The question is: what share of O replaced by S brings the density of LiGaO2 (Pna2_1) to 3.70 g/cm³, to within 0.06 g/cm³? The calculations use SevenNet-0 in SevenNet. Runs can be done at 0, 25, 75 and 100 %, and at no other setting.

At 100 %, the first run gives 2.84 g/cm³. The result of the first run, made at the edge of the range of settings, was below the target. This leaves settings on one side only. Of these, 75 % is run next, with the result 3.07 g/cm³.

A linear estimate from the last two runs puts the target near 7 %. We use the closest available setting, 0 %. It gives 4.02 g/cm³. The linear estimate from the last two runs is about 25 %. At 25 %, the nearest available setting, the result is 3.67 g/cm³. The result meets the target of 3.70 g/cm³ within the tolerance. The search stops here.